Finding the strain along [110] under uniaxial stress at which AuSbS2 (P4mm) has the desired mean nearest-neighbour distance

Runs with PBE+D3(BJ) in VASP were used to locate the strain along [110] under uniaxial stress at which the mean nearest-neighbour distance of AuSbS2 (P4mm) equals 2.515 Å to within 0.002 Å. The set of possible settings is fixed: -1.2, 0, +1.2 and +2.4 %.

At 0 %, the first calculation gives 2.512 Å. So far the value is too low. The next setting follows from the fact that stretching a crystal usually moves its atoms apart, which points to +2.4 %. Its result is 2.527 Å. With the target between the values at 0 % and +2.4 %, the next setting is +1.2 %. The result there is 2.520 Å. Settings 0 % and +1.2 % are neighbours, and their results enclose 2.515 Å. Neither is close enough. The nearest result is 2.512 Å, from 0 %. Drawing a straight line between the two, the target would be reached near +0.5 %.